Matching a target ionisation energy within films with (001) faces

Which of these 12 films with (001) faces reaches an ionisation energy of 4.39 eV (within 0.10 eV)? We check one candidate after another with PBEsol calculations in Quantum ESPRESSO 7.5.

For each candidate, the band gap is already known from earlier calculations:

| candidate | crystal structure | film | band gap (eV) |
|---|---|---|---|
| CdSb(001) | Pbca | 4.3 Å | 0.946 |
| SnS2(001) | Fd-3m | 7.8 Å | 1.010 |
| Zr3Si3S4O8(001) | – | 8 Å, S at the surface | 1.201 |
| La2O3(001) | P-3m1 | 18.1 Å | 3.915 |
| K4NaCl5(001) | I4/m | 9.2 Å | 4.970 |
| TiO2(001) | P2_1/c | 9.9 Å | 2.765 |
| La2CdSnO6(001) | P2_1/c | 12.0 Å | 1.683 |
| PbSe(001) | rock salt | 18.3 Å | 0.671 |
| KTcO4(001) | I4_1/a | 12.6 Å | 3.374 |
| BeO(001) | P4_2/mnm | 10.8 Å | 5.507 |
| CaF2(001) | Pnma | 3.5 Å | 7.494 |
| BiS2(001) | C2/m | 13.2 Å | 1.027 |

Earlier results for films with (001) faces show that those with a larger band gap mostly have a higher ionisation energy. We use that to pick the next candidate.

The first candidate is SnS2(001), and its ionisation energy comes out as 5.99 eV.

The result is above the target, so we move to a smaller band gap and try PbSe(001), at 0.671 eV. It gives 4.47 eV.

The result falls inside the tolerance, so this crystal is the one we were after.